**A crystal with the wanted formation energy among crystals that contain niobium**

To find which of 15 crystals that contain niobium reaches a formation energy of −0.5073 eV/atom (within 0.1000 eV/atom), I calculated candidates one after the other using MACE-MPA-0 in MACE 0.3.16.

I have listed the mean nearest-neighbour distance for every candidate below, as known from earlier calculations.

| candidate | structure | mean nearest-neighbour distance (Å) |
|---|---|---|
| MgNb2Pb3O9 | P-3m1 | 2.1452 |
| NbSnPb2Se6 | P4/mmm | 2.7276 |
| ZrHfNbN3 | P2_1/m | 2.2199 |
| Nb3Co3Ni5 | Cm | 2.5643 |
| Sr2NbRuO6 | I4/m | 2.1426 |
| Ti2TaNbO8 | Pmmm | 2.0038 |
| TaNbMo2 | P2/m | 2.7594 |
| Ta2NbSiC2 | P-3m1 | 2.2846 |
| NbSi4SnC4 | Imm2 | 2.0249 |
| TiNb4N5 | I4/mmm | 2.1534 |
| TaNb2VC4 | R3m | 2.1955 |
| Ta3NbAl4O16 | Immm | 1.9572 |
| SrNb2Pb3O9 | P-3m1 | 2.1458 |
| NbAlN2 | R-3m | 2.0861 |
| Sr3NbAlO7 | I4mm | 2.0952 |

Among crystals that contain niobium, a larger mean nearest-neighbour distance has mostly gone with a higher formation energy in earlier results. That steered which candidate I picked next. Starting with Ti2TaNbO8, I got a formation energy of −2.9557 eV/atom. Since the result was too low, I moved to a crystal with a larger mean nearest-neighbour distance, Nb3Co3Ni5 (2.5643 Å), and got −0.1893 eV/atom. Too high, so I picked Ta2NbSiC2, whose mean nearest-neighbour distance of 2.2846 Å is smaller. Its result was −0.4521 eV/atom. Since this is within the tolerance, this crystal is the answer, found after three runs.